Among 12 crystals of space group R3, we look for a Young's modulus of 262 GPa within 4 GPa, running MACE-MPA-0+D3(BJ) calculations in MACE 0.3.16 for one candidate at a time. Earlier calculations provide the volume per atom of each candidate, listed below.

```
candidate,volume per atom (Å³)
LuGa3O6,10.637
ScAl2GaO6,9.610
Mg2SiSnO6,10.107
Sc3Al2Ga2InO12,10.409
SnPbI6,41.543
ScGaIn2O6,11.862
YAl2GaO6,10.109
MgZnGe2O6,9.987
MgTiCdSnO6,11.727
LaAl2GaO6,10.492
YAl3O6,9.688
Zn4SiGeSn2O12,10.313
```

The choice follows a trend from earlier results for crystals of space group R3: where the volume per atom is larger, the Young's modulus is mostly lower.

The first candidate is ScAl2GaO6, and its Young's modulus comes out at 267 GPa.

The last value lies above the target, so the next candidate needs a larger volume per atom. We choose Zn4SiGeSn2O12 (10.313 Å³), which gives 242 GPa.

To bring the value up, we take YAl3O6, a crystal with a smaller volume per atom of 9.688 Å³. The result is 262 GPa.

This crystal meets the criterion, and the search closes.